The task is to find, among 10 crystals of space group P3m1, one whose formation energy is -0.133 eV/atom, within 0.030 eV/atom. I calculate candidates one by one with SOGGA in VASP.

The table below lists the volume per atom of each candidate from earlier calculations.

| candidate | volume per atom (Å³) |
|---|---|
| Ta2V2CN | 11.96 |
| Al3GaIn2As6 | 24.34 |
| ZnCuTe2 | 25.60 |
| Al3GaIn2N6 | 12.15 |
| Al3GaIn2P6 | 21.77 |
| Al3GaIn2Sb6 | 30.58 |
| Ti2Ta2CN | 12.87 |
| AlGa2AsN2 | 13.96 |
| Ga2SbAsN2 | 16.88 |
| Ga2InAsN2 | 16.08 |

For crystals of space group P3m1, earlier results show the volume per atom and the formation energy mostly rising together. I use this to pick the next candidate.

AlGa2AsN2 goes first, at -0.435 eV/atom.

Too low, so I move to a larger volume per atom. Al3GaIn2P6 has 21.77 Å³ and comes out at -0.324 eV/atom.

The result falls short, so a crystal with a larger volume per atom comes next. For ZnCuTe2 (25.60 Å³) I get -0.120 eV/atom.

That is within the tolerance, so this is the crystal the search was for.